# Finding the share of Hg replaced by Zn that gives MgCdHg2Te4 (Pmm2) the wanted lattice parameter a

This memo describes a search for the share of Hg replaced by Zn at which MgCdHg2Te4 (Pmm2) has a lattice parameter a of 4.45 Å, within 0.01 Å. Each run is a calculation with PBEsol in SIESTA 5.4.2. Runs are possible at 0, 25, 50, 75 and 100 % and at no other setting.

The first run, at 50 %, gives 4.54 Å. Since the result is too high and the direction is not known from a single run, we try 100 %. This gives 4.45 Å. This meets the tolerance, and no further runs are needed.